# LaLuSc2O6 (P-3m1): adjusting biaxial strain in the (0001) plane to reach a wanted effective hole mass

For LaLuSc2O6 (P-3m1), we look for the biaxial strain in the (0001) plane that brings the effective hole mass to 2.119 mₑ, allowing a tolerance of 0.006 mₑ. Each run is a calculation with LAK in VASP. For the structures themselves we relied on a previous relaxation with r2SCAN. The calculations are limited to a fixed set of settings, namely -0.5, 0, +0.5 and +1 %, and no values in between are available.

A first run at 0 % yields 2.053 mₑ. We are too low, but one run does not show which direction raises the value. A second run at +0.5 % gives 2.093 mₑ.

A linear estimate from the last two runs puts the target at roughly +0.83 %. The nearest setting is +1 %, which gives 2.122 mₑ. This result is within the tolerance, so the search is finished.